The task is to find, among 11 crystals that contain barium, a crystal with a longitudinal speed of sound of 6.01 km/s. The tolerance is 0.10 km/s. The calculations use PBEsol in VASP, one candidate at a time. We already have the volume per atom of each candidate from earlier calculations. The values are as follows.

\begin{tabular}{lrr}
\hline
candidate & structure & volume per atom (Å³) \\
\hline
BaSrNiMoO6 & F-43m & 12.3 \\
BaHf2SnO6 & P4/mmm & 14.0 \\
Ba2LaNbO6 & C2/m & 15.8 \\
BaTiS3 & P4mm & 21.7 \\
Ba6GeO8 & Fm-3m & 19.7 \\
BaS3 & P-42\_1m & 24.0 \\
BaSrF4 & R-3m & 17.6 \\
BaAuAs & P-6m2 & 26.6 \\
BaLi & CsCl type & 40.5 \\
Ba3SrCl8 & Pm-3m & 30.5 \\
BaSrZrTiO6 & Pmm2 & 13.5 \\
\hline
\end{tabular}

Among crystals that contain barium, a larger volume per atom mostly goes with a lower longitudinal speed of sound. Earlier results show this. We use it to choose the next candidate.

The search begins with Ba3SrCl8, which gives 3.84 km/s. This is below the target. A smaller volume per atom should help. Ba2LaNbO6 has a volume per atom of 15.8 Å³, and its result is 5.44 km/s. This result is too low. A crystal with a smaller volume per atom is tried next. That is BaSrNiMoO6, with a volume per atom of 12.3 Å³. It gives 6.31 km/s. Drawing a straight line through the two latest results gives a volume per atom of about 13.5 Å³. The nearest candidate left is BaSrZrTiO6, with a volume per atom of 13.5 Å³. Its result is 6.79 km/s. Against the rule of thumb, BaSrZrTiO6 moved the value away from the target. The volume per atom is therefore not the only thing that matters. The search proceeds. Since the result is too high, the next candidate has a larger volume per atom. It is BaHf2SnO6, whose volume per atom is 14.0 Å³. The calculation gives 6.00 km/s. The result lies within the tolerance. So this is the crystal sought.